The share of S replaced by Te is varied until the lattice parameter a of BeS (zinc blende), calculated with PBEsol in ABINIT, lies within 0.040 Å of 5.626 Å. The choice is limited to 0, 16.7, 66.7, 83.3 and 100 %, since runs are possible only there.

The search starts at 0 %, which gives 4.837 Å. Too low at the end of the range: the first run leaves only one side to search. Running 16.7 % next gives 4.969 Å.

Through the last two results, a straight line meets the target at about 100 %, so the next run is at 100 %. It gives 5.611 Å. This meets the target of 5.626 Å within the tolerance after three runs.